For InN (wurtzite), we are looking for the pressure that gives a lattice parameter c of 5.679 Å within 0.003 Å. Each run is a PBEsol calculation in ABINIT 10.8.3. The available settings are 0, 1.5, 3 and 4.5 GPa, and nothing in between can be run.

First up is the run at 0 GPa, which gives 5.722 Å.

So far the result is too high. Since pressure usually shortens the lattice parameters, we moved to 3 GPa next, and that gave 5.679 Å. This meets the target of 5.679 Å within the tolerance, and the search is finished.